# Finding the share of Ga replaced by Al that gives MgGa4CdO8 (F-43m) a set maximum zone-centre vibration frequency

The question is which share of Ga replaced by Al brings the maximum zone-centre vibration frequency of MgGa4CdO8 (F-43m) to 763.02 cm⁻¹, within 4.00 cm⁻¹. Each run uses SevenNet-0 in SevenNet. The search is limited to runs at 25, 50, 75 and 100 %.

The search starts at 100 % and gets 815.72 cm⁻¹.

The first run used the extreme setting and gave a value that is too high, so only settings on one side remain. The next is 50 %, which gives 761.87 cm⁻¹.

That meets the target of 763.02 cm⁻¹ within tolerance. The search stops here, after two runs.

Interpolating between runs puts exactly 763.02 cm⁻¹ at about 51.1 %.